The task is to find one of 8 point defects in crystals that contain sulfur whose substitution energy is 0.977 eV, within 0.050 eV. The substitution energy is obtained from calculations with rVV10 in the unnamed code, made for a single candidate at a time. The table below gives the distance to the site's neighbours of every candidate, taken from earlier calculations.

| candidate | crystal structure | defect | mean distance to neighbours (Å) |
|---|---|---|---|
| Sb2AsS2 | C2/m | Si-doped, cell of 30 atoms | 2.59 |
| Ga8Se5S3 | P3m1 | Ge-doped, cell of 48 atoms | 2.53 |
| SnS2 | P6_3mc | Er-doped, cell of 24 atoms | 2.70 |
| WS2 | P6_3/mmc | Gd-doped, cell of 24 atoms | 2.63 |
| Sb2S3 | Pnma | Br-doped, cell of 40 atoms | 3.05 |
| HfS2 | CdI2 type | Er-doped, cell of 27 atoms | 2.69 |
| TiMoSe2S2 | P3m1 | Br-doped, cell of 24 atoms | 2.68 |
| Ge8Se7S | Pm | Br-doped, cell of 32 atoms | 2.94 |

Earlier results for point defects in crystals that contain sulfur show that those with a larger distance to the site's neighbours mostly have a lower substitution energy. This guides the choice among the candidates. The first candidate is Br-doped Ge8Se7S, whose substitution energy comes out as 0.161 eV. As the last result is too low, we move to Er-doped SnS2, whose distance to the site's neighbours is smaller at 2.70 Å, and obtain -2.610 eV. That Er-doped SnS2 moves the result away from the target runs against the rule of thumb and indicates that more than the distance to the site's neighbours is involved. The search continues from here. Being too low, this points towards a smaller distance to the site's neighbours. The candidate Ge-doped Ga8Se5S3, with a distance to the site's neighbours of 2.53 Å, gives 1.524 eV. Joining the last two results by a straight line suggests a distance to the site's neighbours of about 2.55 Å for the target. Among the crystals not yet calculated, Si-doped Sb2AsS2, with 2.59 Å, lies nearest, and its result is 0.958 eV. That agrees with 0.977 eV within the tolerance, so this crystal is the one we were looking for.